# Picking one of the crystals that contain ruthenium by its maximum zone-centre phonon frequency without LO shift

We have 9 crystals that contain ruthenium. We want one with a maximum zone-centre phonon frequency without LO shift of 311.73 cm⁻¹, give or take 20.00 cm⁻¹. Each candidate is calculated separately with PW91 in SIESTA. Here is the volume per atom of each candidate. We know these from earlier calculations.

```
candidate          volume per atom (Å³)
AlRu (CsCl type)                 13.687
NbRuO4 (Cmmm)                    11.475
GaRu (CsCl type)                 14.034
AlRu2Mo (Heusler)                14.418
RuSi2 (fluorite)                 15.557
TiRu (CsCl type)                 14.708
NbRu6Mo (P4/mmm)                 14.644
RuWO4 (Cmmm)                     11.098
Al2NiRu (P4/mmm)                 12.934
```

Earlier results give us a hint for crystals that contain ruthenium. Those with a larger volume per atom mostly have a lower maximum zone-centre phonon frequency without LO shift. We let this guide the choice.

We calculate NbRuO4 first and get 660.80 cm⁻¹.

Too high. We move to AlRu2Mo, whose volume per atom is larger at 14.418 Å³. That gives 309.42 cm⁻¹.

That is close enough to the target. This crystal is the one, and it took two runs to find.